Which of the 12 crystals that contain aluminium has a Young's modulus of 245.3 GPa, within 7.0 GPa, is found by calculating candidates in turn with PBEsol in VASP. Previous calculations provide the formation energy of all candidates. They are collected in the following table.

```
candidate    structure  formation energy (eV/atom)
AlAgPtRu         F-43m                       -0.15
AlAuS2            R-3m                       -0.74
AlGaB2N4          Amm2                       -0.89
Al4NiPtIrRu       Pmmm                       -0.84
Al3Pd5            Cmmm                       -0.86
Al2GaInN4        P-42m                       -0.86
GaAlSb2         Pmc2_1                       -0.10
AlInB2N4          P3m1                       -0.48
AlIn5Sb3As3       P3m1                       -0.12
Al4GaInAs6        C222                       -0.37
LiAl2Pd        Heusler                       -0.65
Al7GaP8             Pm                       -0.55
```

In earlier results for crystals that contain aluminium, the formation energy and the Young's modulus mostly move in opposite directions: a higher formation energy, a lower Young's modulus. This trend guides the search among the candidates.

First candidate: Al4GaInAs6, with 94.9 GPa.

The value is below the target. The next candidate, Al4NiPtIrRu, has a lower formation energy of -0.84 eV/atom and yields 242.1 GPa.

The tolerance is met, and the search ends with this crystal.